### Crystals that contain copper: selection of a crystal with a given density of states near the Fermi level

For 11 crystals that contain copper, the task is to find one whose density of states near the Fermi level equals 0.32 states/eV per atom within 0.01 states/eV per atom, by calculating the density of states near the Fermi level of single candidates in Quantum ESPRESSO with rev-vdW-DF2. The table below lists the mean nearest-neighbour distance of the candidates, as determined in earlier calculations.

```
candidate   structure  mean nearest-neighbour distance (Å)
Al2CuGeS5        P3m1                               2.4196
CuAgSn2          P4mm                               2.8150
ZnCu2WO4       P4/mmm                               2.0697
Mg2CuGeO4          Cm                               2.0239
InCuBi           I4mm                               2.8951
InCuSi           I4mm                               2.6548
In2CuAg          P4mm                               2.7987
Cu2SnPbSe5       P3m1                               2.6427
ZnCu2SnO4        P4mm                               1.9993
InCuSn           I4mm                               2.8531
CuSnS2           P4mm                               2.4451
```

Earlier results for crystals that contain copper show that those with a larger mean nearest-neighbour distance mostly have a higher density of states near the Fermi level. This is used to guide the choice of candidates.

Starting with ZnCu2WO4, a value of 0.51 states/eV per atom was obtained.

As the last result is too high, ZnCu2SnO4, with a smaller mean nearest-neighbour distance (1.9993 Å), was calculated next and gave 0.29 states/eV per atom.

Joining the last two results by a straight line, the target corresponds to a mean nearest-neighbour distance of approximately 2.0089 Å. The calculation for Mg2CuGeO4, the nearest remaining candidate at 2.0239 Å, gave 0.32 states/eV per atom.

The target of 0.32 states/eV per atom is thereby met within the tolerance, and this crystal is identified as the one sought.